# Band gap among crystals that contain indium

We calculate the band gap of 10 crystals that contain indium one after the other with SCAN in VASP 6.6.1, until a value lies within 0.070 eV of 0.767 eV. All calculations used structures relaxed beforehand with r2SCAN. The mean atomic mass of each candidate is already known and listed below.

| candidate | structure | mean atomic mass (u) |
|---|---|---|
| Al3InAsP3 | Pmm2 | 45.45 |
| In2O3 | Pnma | 55.53 |
| Al2GaInSbP3 | P1 | 56.65 |
| Al3InN4 | P-43m | 31.47 |
| LaInAg2 | Heusler | 117.37 |
| GaIn2Te3 | C2/m | 113.69 |
| AlIn3As4 | Cm | 83.89 |
| In4BSb4As | R-3m | 103.21 |
| In2Cu | CdI2 type | 97.73 |
| AlIn2SbAs2 | Imm2 | 88.04 |

Earlier results for crystals that contain indium show that those with a higher mean atomic mass mostly have a smaller band gap. This guides the choice of candidates.

Candidate 1, In2Cu, yields 0.000 eV.

Since the value is below the target, the next candidate has a lower mean atomic mass: AlIn3As4 at 83.89 u, giving 0.431 eV.

To bring the value up, In2O3 is chosen for its lower mean atomic mass of 55.53 u. It yields 0.766 eV.

With this result the crystal in question is found, after three runs.